# Finding the pressure that gives KNi2Se2 (I4/mmm) a set density

At which pressure does the density of KNi2Se2 (I4/mmm) come to 5.27 g/cm³? We accept results within 0.02 g/cm³. The calculations use PBE in VASP 6.6.1. Only the following settings are possible for the runs: 0, 1.5, 3 and 4.5 GPa.

The first result, at 0 GPa, is 5.08 g/cm³. It is known that pressure raises the density. The current value is too low, so the next setting was 3 GPa. This run gave 5.43 g/cm³. Fitting a straight line to the last two runs, we expect the target at about 1.6 GPa. We run at 1.5 GPa, as close as we can get. The result is 5.27 g/cm³. This is within the tolerance, and the search is finished.